## Search among crystals that contain cadmium for a given effective electron mass

Which of 10 crystals that contain cadmium has an effective electron mass of 0.151 mₑ within 0.009 mₑ is determined by PW91 calculations in VASP 6.6.1, one candidate at a time. The underlying structures come from a prior relaxation with PBEsol.

Earlier calculations provide the band gaps below for the candidates.

| candidate | structure | band gap (eV) |
|---|---|---|
| Ti2ZnCdO6 | R3 | 3.084 |
| Cd5Te4S | R3m | 0.361 |
| Mg2Zn3CdO6 | R3 | 1.312 |
| HfCd2SnO6 | Cm | 1.589 |
| ZnCd3Se4 | P3m1 | 0.681 |
| MgZn3Cd2O6 | R3 | 0.725 |
| CdSnO3 | C2/m | 0.913 |
| Cd10Te8SeS | Pm | 0.405 |
| Cd5Te4Se | R3m | 0.456 |
| Zn6Cd2SeS7 | P3m1 | 1.398 |

Earlier results for crystals that contain cadmium show that those with a larger band gap mostly have a larger effective electron mass, which guides the choice.

1. The first candidate is Zn6Cd2SeS7, with an effective electron mass of 0.162 mₑ.
2. The value is above the target. A candidate with a smaller band gap, CdSnO3 at 0.913 eV, gives 0.207 mₑ.
3. The result for CdSnO3 runs against the rule of thumb and away from the target, showing that more than the band gap counts. The search goes on. Since the value exceeds the target, MgZn3Cd2O6 follows, with a smaller band gap (0.725 eV) and a result of 0.149 mₑ.

This lies within tolerance, so this crystal is the one sought.